This study searches for the pressure that brings the bulk modulus of Ge (P6_3/mmc) to 95.47 GPa, to within 2.00 GPa, using PBEsol calculations in VASP. Runs can be performed at 0, 1.5, 3 and 6 GPa, and at no settings in between.

The search begins at 0 GPa, with a result of 65.41 GPa. The opening run sat at one end of the available settings, and the value it produced was too low. The remaining candidates all lie on one side, so 1.5 GPa comes next. Its result is 73.59 GPa. A linear estimate from the last two results places the target near 5.5 GPa, so the next run is at 6 GPa, the closest available setting. It yields 95.63 GPa. That value is close enough to the target of 95.47 GPa, and no further runs are needed.

Each run mentioned above appears in the table that follows, in the order in which it was performed.

```
pressure (GPa)  bulk modulus (GPa)
0                            65.41
1.5                          73.59
6                            95.63
```